Biaxial strain in the (0001) plane as a control on the density of TiMnO3 (R3c)

I now ask what biaxial strain in the (0001) plane brings the density of TiMnO3 (R3c) to 4.56 g/cm³, allowing a tolerance of 0.02 g/cm³. To find out, I carried out a series of rigid-ion Morse calculations in LAMMPS 22 Jul 2025. The available data are limited to the settings -3, -1.5, 0, +1.5 and +3 %.

I started the search at 0 %, where the value comes out as 4.66 g/cm³. It is known that stretching a crystal usually lowers its density. With the current value too high, this points me towards +1.5 %, where the result is 4.57 g/cm³. This lies within the tolerance of the target, so I end the search here, after two runs.